The aim is to identify, among 9 crystals that contain mercury, one with an elastic constant C44 of 26 GPa (within 1 GPa), calculating candidates one after another with Stillinger-Weber in LAMMPS 22 Jul 2025.

Earlier calculations provide the mean nearest-neighbour distance of each candidate, as given in the table below.

| candidate | mean nearest-neighbour distance (Å) |
|---|---|
| Hg5Te4S (R3m) | 2.71 |
| Cd2Hg5S7 (R3m) | 2.53 |
| HgCdSe2 (P6_3mc) | 2.62 |
| Zn5Hg3SeS7 (P3m1) | 2.39 |
| Zn2CdHgSe2S2 (P3m1) | 2.43 |
| Zn2HgS3 (I-4m2) | 2.38 |
| Cd2Hg2TeS3 (P3m1) | 2.56 |
| Hg4Te3Se (P3m1) | 2.73 |
| Zn3Hg3TeSe2S3 (P31m) | 2.45 |

Earlier results for crystals that contain mercury show that those with a larger mean nearest-neighbour distance mostly have a lower elastic constant C44. This trend guided the choice of candidates. First in line is Hg4Te3Se, yielding 14 GPa. Since the value is below the target, the next choice is Zn2CdHgSe2S2, whose mean nearest-neighbour distance is smaller at 2.43 Å. The result is 29 GPa. Joining the last two results by a straight line gives an estimated mean nearest-neighbour distance of about 2.49 Å, and Cd2Hg5S7, with 2.53 Å, is the closest candidate left. Its result is 26 GPa. Because this result lies within the tolerance, this crystal is the one sought, identified after three runs.